Screening crystals that contain nitrogen by shear modulus

The task is to find, among 13 crystals that contain nitrogen, one with a shear modulus of 148 GPa within 4 GPa. Candidates are calculated one after another using MACE-MPA-0 in MACE. The table below lists the formation energy of every candidate, taken from earlier calculations.

```
candidate    structure  formation energy (eV/atom)
Sc6InN7           C2/m                      -1.641
ZrHf2TiN4           Cm                      -1.776
Sc5In2N7          R-3m                      -1.301
YSc4N5            I4/m                      -1.878
Lu3GaN4          Pm-3m                      -1.366
ZrHf4N5           R-3m                      -1.807
TiTaN2             P-6                      -1.248
Ge3N4             P31c                      -0.113
Zr2HfN3         I4/mmm                      -1.770
Al6As4PN            Pm                      -0.531
AlGa2BAs2N2       P3m1                      -0.249
HfTiCrN3          I4mm                      -1.348
Nb4AlN5           R-3m                      -0.956
```

Previous work on crystals that contain nitrogen shows that a higher formation energy mostly comes with a lower shear modulus, which gives us a sensible order in which to try the candidates.

For Nb4AlN5, the first candidate, the calculated shear modulus is 93 GPa. The result is below the target, so we move to a crystal with a lower formation energy. We choose YSc4N5 (-1.878 eV/atom), which gives 147 GPa. As this falls within the tolerance, the search ends with this crystal, after two runs in total.